Finding the biaxial strain in the (001) plane that sets the density of Mn3Ni2AgP3 (Amm2)

We seek the biaxial strain in the (001) plane that brings the density of Mn3Ni2AgP3 (Amm2) to 7.459 g/cm³. The tolerance is 0.008 g/cm³. Calculations use PBEsol in Quantum ESPRESSO. Calculations are available only at -1.6, -0.8, 0, +0.8 and +1.6 %.

At -1.6 %, the result is 7.509 g/cm³. So far the value is too high. The next setting is 0 %, chosen because stretching a crystal usually lowers its density. It gives 7.438 g/cm³. A straight line through the last two points meets the target near -0.47 %. We take -0.8 %, the nearest setting, which gives 7.478 g/cm³. Results for -0.8 % and 0 % enclose the target of 7.459 g/cm³. These settings are neighbours, and both miss the tolerance. The best result is 7.478 g/cm³, for -0.8 %. Interpolating linearly gives an estimate of about -0.42 %.